We want to find the pressure at which Mg2Zn3O5 (R-3m) has a volume per atom of 9.478 Å³, give or take 0.020 Å³. The runs use PBE in VASP 6.6.1. For this question the available settings are 0, 3, 6 and 9 GPa. Intermediate values cannot be run.

At 0 GPa, the first calculation gives 9.959 Å³. The result so far is too high, and pressure lowers the volume per atom. On that basis the search continues with 3 GPa, which returns 9.781 Å³. Drawing a straight line through the last two results, we expect the target at about 8.1 GPa. The nearest setting we can use is 9 GPa, and it gives 9.470 Å³. This is within the tolerance, so the search ends here.